The task is to find the biaxial strain in the (0001) plane at which GaS (P6_3/mmc) has a mean nearest-neighbour distance of 2.371 Å, to within 0.002 Å. Each run uses PBE+D3(BJ) in VASP. Runs can only be done at 0, +1.5, +3 and +4.5 %. Nothing in between is available.

We start at 0 % and obtain 2.340 Å.

We know that stretching a crystal usually moves its atoms apart. With the value so far too low, the next setting to try is +1.5 %. It gives 2.356 Å.

A straight line through the two latest runs crosses the target at about +2.9 %. The run at +3 %, nearest to this, gives 2.372 Å.

This lies within the tolerance, and the search ends.

Each run described in this section is given in the table, ordered by when it was made.

```
strain (%)	mean nearest-neighbour distance (Å)
0	2.340
1.5	2.356
3	2.372
```